For AlGa3In2As6 (Cm), which share of Ga replaced by B gives a volume per atom of 20.91 Å³? A result within 0.30 Å³ counts. We find out with PBEsol in Quantum ESPRESSO 7.5. Only a fixed set of settings can be run: 0, 33.3, 66.7 and 100 %.

First run: at 100 %, we get 19.32 Å³. Since the first setting was at the end of the list and gave a value that is too low, the remaining settings all lie on one side. We take 33.3 %. The result is 22.64 Å³. The linear estimate from the last two runs is about 68 %. The nearest setting is 66.7 %. There we get 20.92 Å³. That is within the tolerance, so the search stops here.